We seek the biaxial strain in the (110) plane at which La2Ti2O7 (Fd-3m) has a band gap of 3.15 eV (tolerance 0.01 eV). The band gap is calculated with r2SCAN, using VASP 6.6.1. Only 0, +1, +2 and +3 % may be used as settings for the runs.

A first calculation at 0 % yields 3.29 eV. The first run, at the outermost setting, gave a value that is too high. With that, the search can only move in one direction. Next comes +2 %, with a result of 3.15 eV. The result agrees with the target of 3.15 eV within the tolerance, so no further runs are needed.